## Strain along [001] under uniaxial stress as a handle on the uniaxial stress of Cd3Br2Cl2F2 (Fmmm)

I looked for the strain along [001] under uniaxial stress that brings the uniaxial stress of Cd3Br2Cl2F2 (Fmmm) to 0.16 GPa, within 0.03 GPa, using PBE in VASP 6.6.1. Only -1, -0.5, +0.5 and +1 % are available as settings for the runs, so intermediate values can't be checked directly.

At +1 %, the first calculation comes out at 0.29 GPa. The value so far is too high. Since more stretching needs more tensile stress, the next setting to try is −0.5 %, which gave −0.16 GPa. The linear estimate from the last two runs is about +0.57 %. I used the nearest available setting, +0.5 %, and got 0.15 GPa. This one is inside the tolerance, which ends the search.